**Screening selenium-doped crystals for a desired change in volume per atom**

The question considered here is which of 9 selenium-doped crystals reaches a change in volume per atom of 2.169 % to within 0.200 %. Calculations in MACE with MACE-MPA-0+D3(BJ) address it, candidate by candidate. The following table lists the distance to the site's neighbours of the candidates, taken from earlier calculations.

```
candidate   crystal structure                                                                defect  mean distance to neighbours (Å)
GaAlSb2                   R3m                                            Se-doped, cell of 28 atoms                           2.5920
BiSI                     Pnma                                            Se-doped, cell of 24 atoms                           2.8632
MgS                    P6_3mc                                            Se-doped, cell of 48 atoms                           2.5379
Mo4Te3S5                 P3m1                                            Se-doped, cell of 48 atoms                           2.5387
MgBr2               CdI2 type  Se-doped, −0.5% biaxial strain in the (0001) plane, cell of 27 atoms                           2.5589
Na3InP2O8                C2/m                                            Se-doped, cell of 42 atoms                           2.1784
Ga4Sb2AsP                  Pm                                            Se-doped, cell of 32 atoms                           2.5933
ZrTiI2N2                 Pmm2                                            Se-doped, cell of 24 atoms                           2.6739
AlGa5As2N4               P3m1                                            Se-doped, cell of 36 atoms                           2.4783
```

Among selenium-doped crystals, a larger distance to the site's neighbours has generally been found to accompany a smaller change in volume per atom in earlier results. The selection of candidates is guided accordingly.

1. The search begins with Se-doped BiSI, for which the calculation gives -1.583 %.
2. This value is too low, so a crystal with a smaller distance to the site's neighbours is considered next: Se-doped MgBr2, whose distance to the site's neighbours is 2.5589 Å. It gives 2.160 %.

With this result, the crystal sought has been found, the target of 2.169 % having been met after two runs.